Screening crystals that contain carbon by density

The task is to find, among 10 crystals that contain carbon, one with a density of 4.403 g/cm³ ± 0.400 g/cm³. Candidates are calculated one by one with r2SCAN+rVV10 in VASP 6.6.1.

For all candidates the mean atomic mass is known in advance.

| candidate | mean atomic mass (u) |
|---|---|
| In4GeC2 (R3m) | 79.42 |
| TaC (rock salt) | 96.48 |
| WMoC (Pca2_1) | 97.27 |
| ZrSiC2 (R3m) | 35.83 |
| TaPbC2 (P3m1) | 103.04 |
| HfNb4C5 (R-3m) | 61.02 |
| ZrC (zinc blende) | 51.62 |
| Ge2Sn3Pb3C4 (P3m1) | 97.59 |
| Mg2C3 (Pnnm) | 16.93 |
| CO2 (fluorite) | 14.67 |

For crystals that contain carbon, earlier results link mean atomic mass and density. A higher mean atomic mass usually comes with a higher density. The next candidate is chosen on this basis.

The first candidate is ZrC. Its density comes out at 5.226 g/cm³.

The result is above the target, so a crystal with a lower mean atomic mass comes next. This is ZrSiC2, with 35.83 u. Its result is 4.242 g/cm³.

Its value meets the target of 4.403 g/cm³. This is the crystal that was looked for.